### A search of crystals of space group Cmmm for a specified density

Among 10 crystals of space group Cmmm, one is sought whose density equals 5.7 g/cm³ within 0.2 g/cm³. The candidates are calculated one after the other with PET-OMat-S in UPET. For each candidate, the already known mean atomic mass is listed below.

| candidate | mean atomic mass (u) |
|---|---|
| Al6Co2NiRu3 | 53.47 |
| TiTaN | 80.94 |
| BaTiInSi2 | 71.24 |
| NbAl2Ru3 | 75.01 |
| Ag3Pd | 107.51 |
| NbAl6W | 54.83 |
| CrPt5 | 171.23 |
| Sc2InBN4 | 33.95 |
| SnSiO4 | 35.13 |
| TiCo2Mo | 65.42 |

Among crystals of space group Cmmm, a higher mean atomic mass has in earlier results mostly gone with a higher density, and the search is guided accordingly.

The search begins with Sc2InBN4. Its density is calculated to be 5.2 g/cm³.

To raise the result, the search moves to a higher mean atomic mass: SnSiO4, with 35.13 u, gives 5.7 g/cm³.

The search is thus complete: this crystal meets the requirement within the tolerance.